Which pressure puts the volume per atom of CoMo2 (fluorite) where we want it

We want the pressure at which CoMo2 (fluorite) has a volume per atom of 15.536 Å³, give or take 0.030 Å³. The runs below use PBE in GPAW 26.7.0. The settings available are 0, 2.5, 5 and 10 GPa. No other values can be run.

A first calculation at 5 GPa comes out at 15.354 Å³.

At this point the result is too low. The physics helps here: pressure lowers the volume per atom. So 2.5 GPa is the sensible next step, and it returns 15.532 Å³.

The result is within the tolerance around the target, which ends the search after two runs.